### Search over biaxial strain in the (100) plane for a target density of Cd3PbSe2S2 (Cm)

This search looked for the biaxial strain in the (100) plane that brought the density of Cd3PbSe2S2 (Cm) to 5.509 g/cm³, within 0.010 g/cm³, using PBEsol calculations in VASP. The settings open to the runs were limited to -2, -1, 0, +1 and +2 %.

At 0 %, the first result was 5.579 g/cm³. The value so far was too high. Since stretching a crystal usually lowers its density, the next run used +1 %, which gave 5.536 g/cm³. A straight line through the last two runs reached the target at about +1.6 %. The nearest available setting was +2 %, which gave 5.505 g/cm³. That value was close enough to 5.509 g/cm³, and the search stopped there, having taken three runs.